The aim is to find the pressure at which HSeC2 (C2/c) has a volume per atom of 13.4 Å³, to within 0.2 Å³. Calculations were carried out with r2SCAN+D4 in the unnamed plane-wave code. Only the following settings can be computed: 0, 2, 4, 6 and 8 GPa.

At 4 GPa, the initial calculation yields 12.5 Å³. So far the value is too low. It is known that pressure lowers the volume per atom. The search therefore continues with 0 GPa, and the result is 15.3 Å³.

From a linear estimate based on the last two runs, about 2.7 GPa is expected to give the target. The calculation is therefore run at 2 GPa and returns 13.3 Å³. The tolerance is satisfied with this run, which concludes the search after three runs.